For GaIn3Sb4 (Amm2), the share of Sb replaced by P is sought at which the longitudinal speed of sound equals 5.052 km/s to within 0.070 km/s. Each run uses PBEsol in VASP. The available settings are limited to 0, 25, 50, 75 and 100 %.

At 75 %, the first run yields 4.572 km/s. This is too low, and one run does not show in which direction to go, so a second run is made at 100 %. It gives 5.033 km/s. The result lies within the tolerance, so the search stops here.